The lattice parameter a of LuAuSn (half-Heusler) should come to 6.6324 Å, within 0.0040 Å. I search over the pressure, with PBE in GPAW 26.7.0. Only 0, 1, 2 and 3 GPa can be computed, so I stay with those.

I start at 2 GPa. It gives 6.6084 Å. So far the result is too low. I know that pressure usually shortens the lattice parameters. That points to 0 GPa, and there I got 6.6577 Å. A straight line through the last two runs reaches the target at about 1.0 GPa. The nearest setting available is 1 GPa, which gives 6.6323 Å. This is close enough to 6.6324 Å. The search ends after three runs.